Tuning the volume per atom of MgAl2S4 (spinel) by means of the biaxial strain in the (001) plane

The aim here is to find the biaxial strain in the (001) plane at which MgAl2S4 (spinel) has a volume per atom of 19.268 Å³, within 0.010 Å³, using MACE-MPA-0 calculations in MACE 0.3.16. No intermediate settings are available, as runs are limited to -0.5, 0, +0.5 and +1 %.

We start at -0.5 %, which gives 19.065 Å³. At this point the result is too low. It is known that stretching a crystal usually gives it more volume, so the search moves to +0.5 %, obtaining 19.200 Å³. A linear estimate from the last two results puts the target at roughly +1.00 %, so the next run is at +1 %. It gives 19.267 Å³. As this falls within the tolerance, the search is complete after three runs.